The in-plane stress of Ti2FeNiO6 (R3) is to be brought to 3.6 GPa, within 0.7 GPa, by adjusting the biaxial strain in the (0001) plane. Each setting is calculated with PBE using VASP. Calculations are available only at the following settings: -2, -1, +1 and +2 %.

The search begins at -1 %, which gives -2.8 GPa.

It is known that more stretching needs more tensile stress. With the current value too low, the next run therefore uses +1 % and returns 3.4 GPa.

With 3.4 GPa at +1 %, the target is reached.